### Searching crystals of space group R3m for a chosen maximum zone-centre phonon frequency without LO shift

The question: which of 12 crystals of space group R3m has a maximum zone-centre phonon frequency without LO shift of 696.68 cm⁻¹, within 20.00 cm⁻¹? The maximum zone-centre phonon frequency without LO shift is calculated with PBEsol in the unnamed code, for one candidate at a time. From earlier calculations we have the mean nearest-neighbour distance of all candidates. The table lists them.

\begin{tabular}{lr}
\hline
candidate & mean nearest-neighbour distance (Å) \\
\hline
ZnAlGaO4 & 1.92 \\
Zn4CdS5 & 2.33 \\
AlGa3P4 & 2.36 \\
NbSiC2 & 1.95 \\
Sr2ClF3 & 2.49 \\
CdSnAsP & 2.53 \\
AgAuSn & 2.83 \\
Mg2Zn2CdS5 & 2.38 \\
CuScO2 & 1.97 \\
YSc3InN5 & 2.27 \\
AlGa3InP5 & 2.37 \\
Ca2ClF3 & 2.35 \\
\hline
\end{tabular}

Earlier work on crystals of space group R3m helps here. In those crystals, the maximum zone-centre phonon frequency without LO shift mostly falls as the mean nearest-neighbour distance rises. So we pick candidates accordingly. We begin with Zn4CdS5. It gives 343.09 cm⁻¹. The value falls short. We choose ZnAlGaO4 next, since its mean nearest-neighbour distance, 1.92 Å, is smaller. It gives 731.37 cm⁻¹. That is too high. So we pick a crystal with a larger mean nearest-neighbour distance: CuScO2, whose mean nearest-neighbour distance is 1.97 Å. It gives 573.42 cm⁻¹. Too low. The next candidate should have a smaller mean nearest-neighbour distance. We take NbSiC2 (1.95 Å), which gives 698.97 cm⁻¹. The search ends here. This crystal is the one.